For Cu3Ag3Bi2 (Pmm2), I determine with vdW-DF-cx calculations in SIESTA the biaxial strain in the (001) plane at which the density comes to 10.486 g/cm³ within 0.010 g/cm³. For this question I was limited to -3, -1.5, 0, +1.5 and +3 %.

The initial run at 0 % gives a value of 10.675 g/cm³. At this point my result was too high. It is known that stretching a crystal usually lowers its density, so the next setting I chose was +3 %, and it yielded 10.490 g/cm³. This is close enough to 10.486 g/cm³ to meet the tolerance, and I stopped there.